The surface energy is to be calculated with MACE-MPA-0+D3(BJ) in MACE, one crystal at a time, until one of 11 films with (010) faces is found with a value of 0.802 J/m², within 0.040 J/m².

For each candidate, the table lists the mean nearest-neighbour distance obtained in earlier calculations.

| candidate | crystal structure | film | mean nearest-neighbour distance (Å) |
|---|---|---|---|
| Ga3SbAs2(010) | Cc | 3.6 Å | 2.491 |
| GaIn2Sb2As(010) | Cm | 9.0 Å | 2.590 |
| Al3GaSbAs3(010) | Cm | 4.1 Å | 2.459 |
| Al4SbAs3(010) | Cm | 4.1 Å | 2.454 |
| GaIn2AsP2(010) | Imm2 | 6.1 Å | 2.455 |
| ZrHfO4(010) | Pc | 5.0 Å | 2.022 |
| LaNbO4(010) | C2/c | 11.4 Å | 1.972 |
| Sc2TiSiO7(010) | Cm | 8.7 Å | 1.783 |
| HfSnO4(010) | Cmmm | 6.8 Å | 2.002 |
| YScIn2N4(010) | C2/m | 8.3 Å | 2.227 |
| Ga3AsP2(010) | Imm2 | 11.7 Å | 2.356 |

For films with (010) faces, earlier results suggest that the mean nearest-neighbour distance and the surface energy mostly move in opposite directions. Candidates with a larger mean nearest-neighbour distance are therefore expected to have a lower surface energy. The first candidate is GaIn2Sb2As(010), with a surface energy of 0.600 J/m². The value is too low. We move to a smaller mean nearest-neighbour distance and take Ga3SbAs2(010) (2.491 Å), which gives 0.634 J/m². From the last two points, a straight line suggests a mean nearest-neighbour distance of about 2.002 Å. Among those left, HfSnO4(010) is closest at 2.002 Å. Its result is 1.215 J/m². Joining the last two results by a straight line gives a mean nearest-neighbour distance of roughly 2.350 Å for the target. The nearest candidate left is Ga3AsP2(010) (2.356 Å), and it gives 1.025 J/m². The value is too high. We move to a larger mean nearest-neighbour distance and take Al3GaSbAs3(010) (2.459 Å), which gives 0.763 J/m². This value satisfies the tolerance, and the search among the crystals stops with this one.